Task: find the share of S replaced by Se at which the density of InS (Pnnm) reaches 5.86 g/cm³, within 0.05 g/cm³. Each trial is a PBEsol+D3 calculation in SIESTA. For this exercise, the available settings are limited to 0, 12.5, 50, 75 and 100 %.

A first calculation at 100 % yields 6.37 g/cm³. Since the starting setting was an extreme one and its result came out too high, the search can only move in one direction. Trying 75 % gives 6.14 g/cm³.

The last two runs, joined by a straight line, point to about 45 %. At 50 %, the nearest setting available, the result is 5.89 g/cm³. With this, the result is within the tolerance and we stop after three runs.